# Screening of crystals that contain oxygen by bulk modulus

We search 9 crystals that contain oxygen for a bulk modulus of 151.55 GPa, within 4.00 GPa, calculating one candidate at a time with MACE-MPA-0 in MACE.

The formation energy of each candidate, known from earlier calculations, is listed below.

```json
[
  {"candidate": "BaSrTiNbO6", "structure": "Pmmm", "formation energy (eV/atom)": -3.0913},
  {"candidate": "Hf8O13", "structure": "R-3", "formation energy (eV/atom)": -3.2408},
  {"candidate": "GaIn3Cu4O8", "structure": "P-3m1", "formation energy (eV/atom)": -1.2932},
  {"candidate": "Ta3RhO8", "structure": "P2/m", "formation energy (eV/atom)": -2.4634},
  {"candidate": "Sr2GaAgO4", "structure": "P4/mmm", "formation energy (eV/atom)": -2.1081},
  {"candidate": "Zn3CuO4", "structure": "Cm", "formation energy (eV/atom)": -1.2854},
  {"candidate": "Ta3NbAl4O16", "structure": "Immm", "formation energy (eV/atom)": -3.0072},
  {"candidate": "ZrSiO4", "structure": "Cmmm", "formation energy (eV/atom)": -2.9740},
  {"candidate": "Na6SbAsO8", "structure": "P23", "formation energy (eV/atom)": -1.7372}
]
```

Since earlier results for crystals that contain oxygen mostly pair a higher formation energy with a lower bulk modulus, the candidates are chosen accordingly.

The search begins with Na6SbAsO8. Its bulk modulus is 45.52 GPa. This lies below the target. With its lower formation energy of -3.2408 eV/atom, Hf8O13 is calculated next and gives 153.33 GPa. This crystal satisfies the tolerance and is the one looked for, and the search concludes after two runs.